### Finding the strain along [010] under uniaxial stress at which AlIn2AsP2 (Imm2) reaches a target mean nearest-neighbour distance

To find the strain along [010] under uniaxial stress that brings the mean nearest-neighbour distance of AlIn2AsP2 (Imm2) to 2.4524 Å (tolerance 0.0006 Å), we ran a series of MACE-MPA-0 calculations in MACE. Within this study, runs can be made at -3, -2, -1 and 0 % and at no other setting.

We started at 0 %, which gives 2.4651 Å.
At this stage the result was too high. It is known that stretching a crystal usually moves its atoms apart, so -2 % was chosen next, giving 2.4575 Å.
The linear estimate from the last two runs is about -3.3 %. Choosing the nearest setting, -3 %, gives 2.4524 Å.
The target is thus reached at -3 %, with 2.4524 Å, after three runs.